Sought: the biaxial strain in the (0001) plane at which WN (WC type) has a Fermi velocity of 7.293 ×10⁵ m/s, within 0.010 ×10⁵ m/s. Calculations with r2SCAN in VASP. Only the settings -2.25, -1.5, -0.75 and 0 % are available for runs.

Starting at -0.75 %, the result is 7.343 ×10⁵ m/s. The value is too high, and the direction is not yet known. A second run at 0 % gives 7.287 ×10⁵ m/s. The search is complete after two runs, as this result lies within tolerance. Interpolating between runs gives about -0.080 % for exactly 7.293 ×10⁵ m/s.